Finding the share of Cu replaced by Al at which ScCu (CsCl type) reaches a target density of states near the Fermi level

Calculations with PBE in CP2K were used to determine the share of Cu replaced by Al at which ScCu (CsCl type) attains a density of states near the Fermi level of 0.508 states/eV per atom, within 0.020 states/eV per atom. Within this study, runs can be made at 0, 25, 50, 75 and 100 % and at no other setting.

A first calculation at 25 % results in 0.816 states/eV per atom. Being too high, the result alone does not indicate the way to go, so we tried 75 % next and obtained 0.677 states/eV per atom. That step was correct in direction but too short. At 100 %, further on, the result is 0.514 states/eV per atom. Since this result is within the tolerance, no further runs were needed. In total, the search took three runs.